### Searching crystals of space group I4/mcm for a target linear thermal expansion coefficient at 300 K

We search 10 crystals of space group I4/mcm for a linear thermal expansion coefficient at 300 K of 27.0 ×10⁻⁶/K, allowing 0.9 ×10⁻⁶/K. One candidate at a time is calculated with PBEsol in VASP 6.6.1.

Before the search, the formation energy of each candidate is known from previous calculations, as listed below.

```
candidate,formation energy (eV/atom)
Ta2Si,-0.5977
Zr2Fe,-0.1836
Ta2Be,-0.1481
Cr2B,-0.4192
Hf2Si,-0.7991
KInSe2,-0.8845
Ti2Fe,-0.2196
Hf2Ge,-0.7214
Mn2B,-0.4951
KInTe2,-0.6747
```

Earlier results hold a useful trend for crystals of space group I4/mcm. Their linear thermal expansion coefficients at 300 K mostly fall as their formation energies rise, so a higher formation energy points to a smaller linear thermal expansion coefficient at 300 K, and this guides the choice.

First comes Cr2B, whose linear thermal expansion coefficient at 300 K is 6.0 ×10⁻⁶/K. The result is too low. With a lower formation energy of -0.8845 eV/atom, KInSe2 is next and gives 27.3 ×10⁻⁶/K. This is the crystal sought. It was found after two runs.